### Search among crystals that contain potassium for a given Young's modulus

Task: among 16 crystals that contain potassium, find one with a Young's modulus of 40.01 GPa (tolerance 9.00 GPa). Method: PET-OMat-S, in UPET 0.3.1, one candidate per run. Earlier calculations give the following values of volume per atom for the candidates.

```
candidate,volume per atom (Å³)
K4PbP2 (R-3m),39.15
K2WSnO6 (P4/mmm),13.47
K4PdPtC4 (P-3m1),24.63
KZnF3 (cubic perovskite),14.09
KV2SbO8 (R-3),16.82
K2ZrWO6 (P4/mmm),13.75
KMnP2S7 (C2),24.87
KCaF3 (cubic perovskite),17.98
RbKCu2F6 (Fm-3m),13.86
KNiF3 (cubic perovskite),13.46
KNaTe (P4/nmm),35.85
K2Na4MnCl8 (I4/mmm),27.70
K3NbSe4 (R3c),33.96
KSnAs (P6_3mc),32.78
KTaO3 (cubic perovskite),13.06
KPtS6I (P-31c),28.46
```

In earlier results for crystals that contain potassium, the Young's modulus is mostly lower where the volume per atom is larger. This is used to select among the candidates. Run 1, K2ZrWO6: 233.99 GPa. Since the last result is too high, the next candidate has a larger volume per atom: K3NbSe4, at 33.96 Å³, giving 19.77 GPa. A straight line through the last two results puts the target at a volume per atom of about 32.05 Å³. Nearest among those left: KSnAs (32.78 Å³), which gives 35.79 GPa. The result matches the target 40.01 GPa, so this is the crystal looked for. The search stops after three runs.